For MgSiN2 (Pna2_1), we vary the thickness of a film with (010) faces and calculate the electron affinity with PBEsol in GPAW 26.7.0 until it meets 2.46 eV, within 0.01 eV. The search is limited to the settings 6.5, 9.7, 12.9 and 16.2 Å.

The first run, at 9.7 Å, gives 2.58 eV. This is too high, and one run does not show which way to move, so the second run goes to 6.5 Å. It gives 2.76 eV. The result moves away from the target, so we reverse the direction and run at 12.9 Å, obtaining 2.50 eV. Since the last step did not go far enough, the next run lies beyond it, at 16.2 Å, and gives 2.46 eV. That is within the tolerance, which ends the search after four runs.